Searching among crystals that contain indium for a set value of minimum direct gap

The goal is to find, among 10 crystals that contain indium, a crystal with a minimum direct gap of 0.68 eV. A deviation of 0.03 eV is accepted. The minimum direct gap of each candidate is computed separately with LDA in FLEUR MaX-R8.1. All calculations start from structures that PBEsol had already relaxed. Below, the candidates are listed with their known mean atomic mass.

| candidate | structure | mean atomic mass (u) |
|---|---|---|
| Y2Sc2InN5 | R3m | 45.26 |
| YSc2In2N5 | Imm2 | 47.85 |
| YGa2InN4 | R3m | 49.90 |
| ScAl2InN4 | P3m1 | 33.72 |
| AlInP2 | R3m | 50.94 |
| Sc4InN5 | R-3m | 36.47 |
| InCuW2O8 | P2 | 56.17 |
| AlInAsP | R3m | 61.92 |
| CuInS2 | P6_3/mmc | 60.62 |
| Sc2AlInN4 | Pmmm | 35.97 |

Earlier results for crystals that contain indium show that those with a higher mean atomic mass mostly have a smaller minimum direct gap. This trend guides the choice of candidates. We start with Sc4InN5. The calculation gives 1.30 eV. The target is lower than this result. A candidate with a higher mean atomic mass is therefore chosen. InCuW2O8, at 56.17 u, gives 0.68 eV. This crystal meets the requirement. The search ends after two runs.